One at a time, 13 crystals that contain sodium are calculated with PET-OMat-S in UPET 0.3.1 until one shows a Young's modulus of 88 GPa, within 5 GPa.

Earlier calculations provide the mean nearest-neighbour distance for every candidate, as collected in the following table.

| candidate | structure | mean nearest-neighbour distance (Å) |
|---|---|---|
| NaLi2AgSe2 | P-4m2 | 2.7500 |
| Na2Zn2SeC | P4mm | 2.4662 |
| NaI | zinc blende | 3.1032 |
| Cs2NaCoF6 | Fm-3m | 2.2056 |
| Na2Ta3MnO8 | R3m | 2.0869 |
| NaRu3Si2 | P6/mmm | 2.5622 |
| Na2CoSiO4 | C2/m | 1.9840 |
| KNa2Bi | Heusler | 3.4553 |
| KNa2P | Heusler | 3.1477 |
| NaAuSe | P4/nmm | 2.9146 |
| Na2Al2SiGe | P4mm | 2.7752 |
| NaAs | P2_12_12_1 | 2.7361 |
| Na4VO4 | I-4 | 2.0092 |

Since earlier results for crystals that contain sodium show a larger mean nearest-neighbour distance mostly going with a lower Young's modulus, the candidates are chosen accordingly.

Calculated first, NaLi2AgSe2 gives 31 GPa.

With the result below the target, Cs2NaCoF6 is chosen for its smaller mean nearest-neighbour distance of 2.2056 Å. It gives 42 GPa.

The value falls short, so the choice falls on a smaller mean nearest-neighbour distance: Na2CoSiO4 (1.9840 Å) yields 201 GPa.

By a linear estimate from the last two results, the target corresponds to a mean nearest-neighbour distance of about 2.1415 Å. The closest remaining candidate, Na2Ta3MnO8 at 2.0869 Å, gives 91 GPa.

The crystal thus meets the target within the tolerance, and the search ended.